This memo records a search for the strain along [0001] under uniaxial stress at which Mo2Se3S (P3m1) has a band gap of 0.588 eV, within 0.009 eV, using LDA in CP2K 2026.2. The set of permitted settings is 0, +1.2, +2.4 and +3.6 %. Runs outside this set are not possible.

The first run, at 0 %, gives 0.437 eV. First run at an extreme setting: value too low. Remaining settings are all on one side. Next run: +1.2 %, result 0.501 eV. The last two runs, joined by a straight line, give an estimate of about +2.8 %. The next run is at +2.4 %, the nearest setting available, and gives 0.560 eV. The result moved toward the target but did not reach it, so the search continues to +3.6 %, which gives 0.603 eV. The results for the adjacent settings +2.4 % and +3.6 % enclose 0.588 eV, yet each lies outside the tolerance. The closest result belongs to +3.6 % and amounts to 0.603 eV. Joining the two results by a straight line gives an estimate of about +3.2 % for the target.

All runs described above are listed below in the order in which they were made.

| strain (%) | band gap (eV) |
|---|---|
| 0 | 0.437 |
| 1.2 | 0.501 |
| 2.4 | 0.560 |
| 3.6 | 0.603 |